**Exercise: finding a wanted density of states near the Fermi level among crystals of space group P4/mmm that contain platinum**

The task is to find, among 11 crystals of space group P4/mmm that contain platinum, a crystal with a density of states near the Fermi level of 0.50 states/eV per atom, within 0.03 states/eV per atom. The density of states near the Fermi level is computed for one candidate after another, using vdW-DF-cx in SIESTA. The geometries used here come from an earlier relaxation with PBEsol. The following table lists the mean atomic mass of each candidate, which is known beforehand.

| candidate | mean atomic mass (u) |
|---|---|
| LuPtSn2 | 151.9 |
| Fe6PdPt | 79.6 |
| LuCd2Pt | 148.7 |
| FeCo2Pt | 92.2 |
| FeNiPdPt | 104.0 |
| LuGa2Pt | 127.4 |
| Fe6AgPt | 79.8 |
| InPt5P | 160.2 |
| Fe6CuPt | 74.2 |
| LuIn2Pt | 149.9 |
| Fe6AuPt | 90.9 |

Earlier results for crystals of space group P4/mmm that contain platinum show a trend. Those with a higher mean atomic mass mostly have a lower density of states near the Fermi level. We use this to guide the choice.

A first calculation for Fe6PdPt yields a density of states near the Fermi level of 1.12 states/eV per atom. The last result lies above the target. We pick LuCd2Pt, since its mean atomic mass of 148.7 u is higher. Its result is 0.49 states/eV per atom. This is within the tolerance. So this crystal is the one we were looking for.